Finding the share of Hf replaced by V at which HfB2 (P6/mmm) reaches a target density

Question: what share of Hf replaced by V gives HfB2 (P6/mmm) a density of 9.452 g/cm³, within 0.300 g/cm³? The runs below use PET-OMAD-S as implemented in UPET. I can run calculations only at the following settings: 0, 33.3, 66.7 and 100 %.

Starting at 66.7 %, I get 7.562 g/cm³. That is too low, and one run does not show which way to go, so I try 100 %. It gives 5.242 g/cm³. A straight line through the last two runs reaches the target at about 40 %. The nearest available setting is 33.3 %, which gives 9.574 g/cm³. This meets the target within the tolerance, which ends the search after three runs.